## Screening films that contain molybdenum for a crystal with a given density of states near the Fermi level

The task is to find, among 13 films that contain molybdenum, one whose density of states near the Fermi level is 0.698 states/eV per atom, within 0.030 states/eV per atom. Candidates are calculated one after another with PBE in VASP 6.6.1. The candidates and their mean nearest-neighbour distance, as found in earlier calculations, are these:

```
candidate        crystal structure                     film  mean nearest-neighbour distance (Å)
NbW2Mo2(100)                  C2/m                    6.5 Å                                2.645
WMoN2(100)                    Imm2                    7.2 Å                                2.126
HfMoCN(11-20)                 P3m1                    9.0 Å                                2.120
Ta4V3Mo2C9(001)                  –  14 Å, Mo at the surface                                2.122
NbNi2Mo(001)                     –  11 Å, Nb at the surface                                2.554
NbMoC2(001)                      –   9 Å, Mo at the surface                                2.135
TaMoN2(10-10)                P-3m1                    7.5 Å                                2.138
TaMo(010)                     Cmmm                    7.0 Å                                2.754
TaWMo(010)                    Fmm2                    6.9 Å                                2.736
NbMo(100)                     Cmmm                    8.1 Å                                2.683
VPt4Mo(100)                   C2/m                    4.2 Å                                2.730
IrMoO5(010)                   Amm2                    9.9 Å                                1.883
WMo(110)                    P4/mmm                    4.5 Å                                2.578
```

The choice is guided by earlier results for films that contain molybdenum, where a larger mean nearest-neighbour distance mostly went along with a higher density of states near the Fermi level.

The first candidate is NbMo(100), with a density of states near the Fermi level of 1.131 states/eV per atom. That result is too high, so a crystal with a smaller mean nearest-neighbour distance comes next: NbNi2Mo(001), whose mean nearest-neighbour distance is 2.554 Å. It gives 1.196 states/eV per atom. The rule of thumb fails for NbNi2Mo(001), whose result moved away from the target. The mean nearest-neighbour distance alone does not settle it, so we keep going. To lower the result, a crystal with a smaller mean nearest-neighbour distance is selected: NbMoC2(001) (2.135 Å). Its calculation yields 0.685 states/eV per atom. The value is within the tolerance, so the search ends with this crystal after three runs.